## Screening crystals that contain oxygen by volume per atom

This exercise looks for a volume per atom of 17.41 Å³, within 0.40 Å³, among 12 crystals that contain oxygen. Candidates are run one after the other with r2SCAN+D4 in the unnamed code.

Below, the candidates are listed with their known mean atomic mass.

\begin{tabular}{lr}
\hline
candidate & mean atomic mass (u) \\
\hline
Nb2O5 (C2/m) & 37.97 \\
SnO (P4/nmm) & 67.35 \\
NiO (rock salt) & 37.35 \\
SiO2 (rutile) & 20.03 \\
BaO (rock salt) & 76.66 \\
Ag2O (Pn-3m) & 77.25 \\
La2O3 (P-3m1) & 65.16 \\
KTaO3 (cubic perovskite) & 53.61 \\
MgO (WC type) & 20.15 \\
TeO2 (P2\_12\_12\_1) & 53.20 \\
TiO2 (I4\_1/amd) & 26.62 \\
SrO (P6\_3/mmc) & 51.81 \\
\hline
\end{tabular}

Earlier results for crystals that contain oxygen suggest a rule. Those with a higher mean atomic mass mostly show a larger volume per atom, and this steers the choice. The first candidate is TeO2. Its volume per atom comes out as 15.36 Å³. This is too low, so the next candidate has a higher mean atomic mass: La2O3, with 65.16 u. It gives 16.30 Å³. Since the value is below the target, the next choice is SnO, whose mean atomic mass is higher at 67.35 u. The result is 17.36 Å³. This crystal meets the target of 17.41 Å³, and the search stops here.